We next determine the biaxial strain in the (0001) plane that gives MgZnO2 (P3m1) an electronic permittivity of 3.791, within 0.005, through a series of PBE calculations in VASP. Runs are available at 0, +1, +2 and +3 % and at no other settings.

At 0 %, the starting point, the result is 3.765. Because the first run was already at a limit of the range and came out too low, the remaining choices all fall on one side. +2 % was next in line and produced 3.826. A straight line through the last two runs reaches the target at about +0.9 %. The nearest available setting is +1 %, which gives 3.793. This meets the target of 3.791 within the tolerance, which concludes the search.